The task: find the strain along [001] under uniaxial stress at which the effective electron mass of TaNbO5 (Pmm2) comes to 0.527 mₑ, within 0.009 mₑ. The runs use PBE in CP2K. For this search, the available settings are -3, -2, -1 and 0 %. Values in between cannot be calculated.

Run one is at 0 %. It yields 0.713 mₑ. At the end of the range, the first run gave a value that is too high. That leaves settings on one side only. Next is -2 %, which gives 0.583 mₑ. By a straight line through the last two points, the target lies at about -2.9 %. The run at -3 %, the nearest setting, gives 0.531 mₑ. It meets the tolerance. In total the search took three runs.